## Young's modulus among crystals that contain indium

Search among 15 crystals that contain indium for a Young's modulus of 92.16 GPa, within 6.00 GPa. Each Young's modulus is calculated separately, with SevenNet-l3i5 in SevenNet.

Below is the mean nearest-neighbour distance for each candidate, taken from earlier calculations.

| candidate | structure | mean nearest-neighbour distance (Å) |
|---|---|---|
| Nb6InPt | Pm-3 | 2.67 |
| InAu2Pd | P3m1 | 2.83 |
| AlGa2In2P5 | R3m | 2.41 |
| InAs | wurtzite | 2.67 |
| AlInMo6 | Pm-3 | 2.53 |
| In5As2P3 | R3m | 2.60 |
| In2CO | P-6m2 | 2.26 |
| Ga3In2N5 | C2 | 2.02 |
| Sc2GaInO6 | R3 | 2.04 |
| V6AlIn | Pm-3 | 2.41 |
| Ga4InSb5 | Cm | 2.70 |
| InSb | wurtzite | 2.87 |
| Rb6AlInO6 | Cm | 2.29 |
| InB2N3 | Cmc2_1 | 1.67 |
| AlGaIn4As4P2 | P1 | 2.49 |

The choice rests on earlier results for crystals that contain indium. In these, the Young's modulus mostly falls as the mean nearest-neighbour distance rises.

1. First candidate: Ga3In2N5, giving 180.73 GPa.
2. The last result is too high. So a crystal with a larger mean nearest-neighbour distance is next: AlGaIn4As4P2, with 2.49 Å. It gives 75.67 GPa.
3. The value falls short. The choice moves to a smaller mean nearest-neighbour distance: AlGa2In2P5, at 2.41 Å. It gives 89.07 GPa.

The result is within the tolerance. The search ends with this crystal.